Target density: 4.267 g/cm³, within 0.200 g/cm³. Candidates: 9 crystals that contain aluminium. Calculated one by one, PET-OMat-S, UPET 0.3.1.

Each candidate's mean atomic mass is already available. Here it is.

```
candidate   structure  mean atomic mass (u)
Al5CoPt3Ru       Amm2                 88.02
AlPN2           P-4m2                 21.49
AlFe3Mo3Ge         Pm                 69.37
Al3GaAs2P2        R3m                 45.31
AlGa3P2N2        P3m1                 40.76
TiAl2Co3       P4/mmm                 46.44
Nb6AlIr          Pm-3                 97.08
Al4Ni2AgRu     P4/mmm                 54.28
LiAlO2       P4_12_12                 16.48
```

Earlier results on crystals that contain aluminium: mean atomic mass and density mostly rise together. A higher mean atomic mass usually means a higher density. This guides which candidate to try.

Run 1 is LiAlO2. Its density comes out at 2.551 g/cm³. Under target, so higher mean atomic mass next. Candidate AlGa3P2N2, mean atomic mass 40.76 u. Result: 4.224 g/cm³. This is the one. We stop here.